The question here is which of 13 crystals that contain fluorine has a mean nearest-neighbour distance of 1.3078 Å, to within 0.0400 Å. I calculated the mean nearest-neighbour distance of the candidates one after another with rVV10, using the unnamed plane-wave code.

The candidates and their known mean atomic masses are shown in the table below.

```
candidate	structure	mean atomic mass (u)
SiF4	C2/c	20.82
GeSnPb2F8	P4mm	63.14
AsH2C8SF3	P-1	17.47
H6C14SN2OF2	P-1	11.09
CsLiZnF4	P4/mmm	40.17
PNF2	Cmc2_1	20.74
CsLiCuF4	P4/mmm	39.91
SiH22C16Br6N2F2	P-1	16.08
ScNbSn2F6	Amm2	48.93
CsCaLiF4	P4/mmm	36.56
CdPbPF	P4/nmm	92.40
CuF2	Pbca	33.85
H2C8SNF3	P-1	13.41
```

I chose candidates using a trend seen in earlier results for crystals that contain fluorine: those with a higher mean atomic mass mostly also have a larger mean nearest-neighbour distance.

I began with CsLiCuF4 and found a mean nearest-neighbour distance of 2.1648 Å. The value exceeds the target. I therefore chose a candidate with a lower mean atomic mass, namely H2C8SNF3 (13.41 u), and obtained 1.3118 Å. The crystal thus meets the criterion, and the search was complete after two runs.